### Selection of a crystal with a target minimum direct gap from crystals that contain lutetium

The question addressed here is which of 14 crystals that contain lutetium has a minimum direct gap of 1.4 eV, within 0.2 eV. The minimum direct gap is calculated with PBE in SIESTA 5.4.2, one candidate at a time.

For each candidate, the formation energy has been obtained in earlier calculations. These values are as follows.

| candidate | formation energy (eV/atom) |
|---|---|
| LuYO3 (cubic perovskite) | -2.860 |
| LuYO3 (I4/mcm) | -3.223 |
| Lu2Se2S (P-6m2) | -1.666 |
| LuMgScO4 (I4mm) | -2.975 |
| LuYAl2O6 (P-3m1) | -3.342 |
| Lu2AlGaIn2N6 (Pm) | -0.754 |
| LuSc2AlO6 (R3) | -3.363 |
| LuScF6 (P-3m1) | -4.178 |
| Lu2AlGaO6 (Cm) | -2.960 |
| SrLuGaO4 (I4mm) | -2.757 |
| LuMgAlO4 (I4mm) | -2.431 |
| LuN (P6_3/mmc) | -1.876 |
| LuYAl2O6 (R32) | -3.317 |
| LuAlO3 (R3c) | -3.283 |

In earlier results for crystals that contain lutetium, the formation energy and the minimum direct gap mostly move in opposite directions: a higher formation energy goes with a smaller minimum direct gap. This is used to select candidates.

Starting with LuYAl2O6 (P-3m1), the calculation gives a minimum direct gap of 3.9 eV.

The result lies above the target. Moving to a higher formation energy, the next candidate is LuN, at -1.876 eV/atom, and it gives 1.0 eV.

A straight line through the last two results puts the target at a formation energy of about -2.078 eV/atom. Of the remaining candidates, LuMgAlO4 comes nearest (-2.431 eV/atom), and it gives 1.6 eV.

This crystal is the one looked for, and no further candidates need to be examined.